The question is which of 9 films that contain gallium reaches an electron affinity of 4.276 eV within 0.030 eV. Each candidate gets its own PBEsol calculation in VASP.

I list the band gap of each candidate here, as known from earlier calculations.

```
candidate            crystal structure                    film  band gap (eV)
GaInSbAs(11-20)                   P3m1                   6.5 Å           0.66
GaN(110)                   zinc blende                  14.6 Å           1.56
GaInAsN(11-20)                    P3m1                   3.8 Å           1.77
GaInS3(10-10)                      R32                   7.3 Å           1.44
Sc2Al3Ga5N10(11-20)                  –  8 Å, Sc at the surface           2.10
Ga3As2P(11-20)                    P3m1                   3.9 Å           1.60
Ga2InAsP2(010)                      Cm                   4.0 Å           1.68
GaIn3As2P2(010)                     Cm                  10.4 Å           0.87
AlGa3In2As6(10-10)                P31m                  18.4 Å           0.68
```

For films that contain gallium, earlier results suggest that the electron affinity is mostly smaller when the band gap is larger. I pick the next candidate with this in mind.

For Ga3As2P(11-20), the first candidate, I get 3.739 eV.

That is too low, so I take a crystal with a smaller band gap: GaInS3(10-10), with 1.44 eV. It gives 4.911 eV.

Going by a straight line through the last two results, the target lies near a band gap of 1.53 eV. The closest remaining candidate is GaN(110), at 1.56 eV, which gives 4.260 eV.

This is the crystal I was looking for.